Using UPET with PET-OMAD-S, we search for the pressure at which the elastic constant C12 of TiB2 (P6/mmm) comes to 83 GPa within 1 GPa. We can run calculations at 0, 2.5, 5 and 7.5 GPa, and at no other settings.

At 0 GPa, the starting point, the result is 62 GPa. With the first run already at an end of the range and its value too low, there was just one direction left to go. Moving that way to 5 GPa gave 83 GPa. That is within the tolerance, so the search stops here.